Finding the share of Ta replaced by Nb that gives Ta6CN2 (P-31m) a target formation energy

At which share of Ta replaced by Nb does the formation energy of Ta6CN2 (P-31m) reach -0.9371 eV/atom, within 0.0004 eV/atom? We answer this with r2SCAN calculations in VASP 6.6.1. The available settings are 0, 33.3, 66.7, 83.3 and 100 %, and no others can be used for a run.

We start at 100 % and obtain -0.9384 eV/atom. With the first run at one end of the range giving too low a value, the search can only continue toward the other end. The next step is 66.7 %, which yields -0.9351 eV/atom. A straight line through the last two runs reaches the target at about 87 %. The nearest setting available is 83.3 %, and it gives -0.9373 eV/atom. With this, we are within the tolerance of the target, and no further runs are needed.